I want to find which of the 10 crystals that contain barium reaches a Young's modulus of 299.85 GPa, within 10.00 GPa. To answer this I calculate one candidate at a time with r2SCAN+rVV10 in the unnamed plane-wave code. From earlier calculations I already have the formation energy of every candidate. They are listed here.

| candidate | structure | formation energy (eV/atom) |
|---|---|---|
| Ba2TiPbO6 | Fm-3m | -2.7419 |
| BaHgO2 | R-3m | -1.7940 |
| Ba2TiPbO6 | P4mm | -2.7354 |
| Ba2SiN2Cl2 | C2/m | -1.6581 |
| Ba3SrSi8 | R32 | -0.4607 |
| Ba2LaNbO6 | C2/m | -3.3591 |
| BaPbO2 | R-3m | -1.6153 |
| BaTiO3 | cubic perovskite | -3.4882 |
| Ba2NbAlO6 | Fm-3m | -3.3097 |
| Ba2ZrGeO6 | Amm2 | -3.0607 |

Earlier results for crystals that contain barium show that those with a higher formation energy mostly have a lower Young's modulus. This relation guides the choice among the candidates.

1. For Ba3SrSi8, the first candidate, I get 96.89 GPa.
2. That is too low, so the next candidate should have a lower formation energy. I chose Ba2TiPbO6 (P4mm), whose formation energy is -2.7354 eV/atom. It gives 203.06 GPa.
3. The value lies below the target, which points to a lower formation energy. The next candidate is BaTiO3, with -3.4882 eV/atom, and it yields 301.17 GPa.

That is within tolerance of the target, so this is the crystal the search was for.